The question is which of 10 crystals that contain aluminium has an elastic constant C44 of 13 GPa, within 3 GPa. The elastic constant C44 is calculated with MACE-MPA-0+D3(BJ) in MACE, one candidate at a time.

For each candidate, the mean nearest-neighbour distance is known from previous calculations:

| candidate | mean nearest-neighbour distance (Å) |
|---|---|
| Al2GaInSe6 (P-6m2) | 2.58 |
| AlGaIn2S6 (P-6m2) | 2.43 |
| ScAlInN3 (P3m1) | 2.17 |
| GaAlP2 (P3m1) | 2.36 |
| Al7Sb3As4 (R3m) | 2.50 |
| Al4In4Te2Se3S3 (P3m1) | 2.56 |
| Al3BP2N2 (P-4m2) | 1.95 |
| GaAlSb2 (P3m1) | 2.65 |
| YAlS3 (R32) | 2.47 |
| GaAlAs2 (P3m1) | 2.46 |

The choice of candidates rests on earlier results for crystals that contain aluminium: those with a larger mean nearest-neighbour distance mostly have a lower elastic constant C44.

GaAlP2 comes first. The calculation gives 35 GPa. That is too high, so the next candidate has a larger mean nearest-neighbour distance: Al7Sb3As4, at 2.50 Å. It gives 26 GPa. The value is too high, so a larger mean nearest-neighbour distance is needed. Al4In4Te2Se3S3, at 2.56 Å, gives 12 GPa. This is the crystal in question. The search is finished after three runs.